I wanted to find out which of 11 crystals of space group P4/mmm had a longitudinal speed of sound of 7.3 km/s, within 0.2 km/s. The candidates were calculated one at a time with AM05 in SIESTA 5.4.2.

Earlier calculations had given the volume per atom for each candidate, as shown in the following table.

| candidate | volume per atom (Å³) |
|---|---|
| TaNbC2 | 10.948 |
| TaMoC2 | 10.543 |
| RbMg4As2P | 25.632 |
| Ba2ZrSnO6 | 14.529 |
| Ba2ZrHfO6 | 14.574 |
| CsMg4As2P | 26.366 |
| HfSF2 | 20.484 |
| Ba2ScTaO6 | 13.856 |
| Pb2SeS | 27.811 |
| K2ICl | 39.735 |
| TiSF2 | 17.560 |

Earlier results for crystals of space group P4/mmm showed that those with a larger volume per atom mostly had a lower longitudinal speed of sound, and this was used to guide the choice of candidates. The first candidate was CsMg4As2P, with a calculated longitudinal speed of sound of 4.2 km/s. Since the result was below the target, I moved to a smaller volume per atom and took TaMoC2 (10.543 Å³). This gave 7.3 km/s. The result was within the tolerance, so this crystal was the one looked for.